# Determining the biaxial strain in the (100) plane needed for a given band gap of SiO2 (Pccn)

In this example we ask at which biaxial strain in the (100) plane the band gap of SiO2 (Pccn) reaches 6.104 eV, within 0.010 eV. We answer the question with calculations using rSCAN in GPAW. All structures had been relaxed beforehand, using r2SCAN. The available settings are limited to 0, +1, +2 and +3 %, and the answer must be sought among these.

At 0 %, the calculated value is 6.359 eV. Since the first run sat at the edge of the available settings and its value was too high, the remaining settings all lie on one side. Of these, +2 % is tried next and gives 6.214 eV.

Assuming a straight line through the two most recent points, we expect the target at about +3.5 %. The run at +3 %, the nearest available setting, gives 6.107 eV. Since this value is close enough to the target of 6.104 eV, the search is complete. It took three runs.